Using PBEsol in VASP, we look for the biaxial strain in its plane that brings the minimum direct gap of ZrHf2Se6 (single layer) to 1.310 eV, within 0.007 eV. We're limited here, because the only settings available for a run are -1.5, 0, +1.5 and +3 %.

Our opening run at 0 % yields 1.245 eV.

That is too low, and from a single run we can't tell which way to move, so the second run goes at +1.5 %. It gives 1.288 eV.

The step was in the right direction but too small. At +3 %, further on, we get 1.324 eV.

The target of 1.310 eV lies between the results for the neighbouring settings +1.5 % and +3 %, and since there is nothing available between them and neither result is within the tolerance, no setting meets the target. The closest is +3 %, with 1.324 eV. A straight line between the two would hit the target at about +2.4 %.